## Crystals that contain hafnium: locating a crystal with a chosen minimum direct gap

We search 13 crystals that contain hafnium for a minimum direct gap of 1.7 eV. The tolerance is 0.1 eV. Candidates are calculated one after the other with PBE in VASP.

Known values of formation energy from earlier calculations:

```
candidate              formation energy (eV/atom)
Hf3GeO8 (C2/m)                              −3.02
HfPtSi (half-Heusler)                       −1.02
ZrHfGe2O8 (C2/m)                            −2.48
HfSi3O8 (Immm)                              −2.69
Hf3Si3N8 (P-6)                              −1.16
HfTiS4 (P-4m2)                              −1.11
CsLaHf2O6 (P4/mmm)                          −3.23
Sr2HfPbO6 (I4/m)                            −2.54
BaHfAl2O6 (R3)                              −2.97
HfMn2SnO6 (R3)                              −2.09
HfTl2As2S6 (P-3)                            −0.62
Zr2HfSiO8 (Pmm2)                            −2.96
HfSn3O8 (Cmmm)                              −2.10
```

Earlier results for crystals that contain hafnium show that a higher formation energy mostly goes with a smaller minimum direct gap. This guides the choice.

1. A first calculation, for HfTiS4, gives 0.4 eV.
2. Since the value is too low, we try HfSn3O8. Its formation energy of −2.10 eV/atom is lower. The result is 1.6 eV.

It meets the target within the tolerance. The search ends after two runs.